### Finding the biaxial strain in the (0001) plane that gives NbN (NiAs type) a target mean nearest-neighbour distance

Calculations with PBEsol in GPAW are used to find out at which biaxial strain in the (0001) plane the mean nearest-neighbour distance of NbN (NiAs type) equals 2.196 Å, to within 0.001 Å. The set of settings for which runs can be carried out is fixed to 0, +0.8, +1.6 and +2.4 %.

Starting at 0 %, the calculation returns 2.189 Å. A result that is too low can be corrected with a known relation, namely that stretching a crystal usually moves its atoms apart. Following it, the search continues at +1.6 %, which gives 2.203 Å. The last two results define a straight line that reaches the target at about +0.80 %. Since the closest setting available is +0.8 %, the next run uses it and gives 2.196 Å. The search is complete after three runs, because this value is within the tolerance.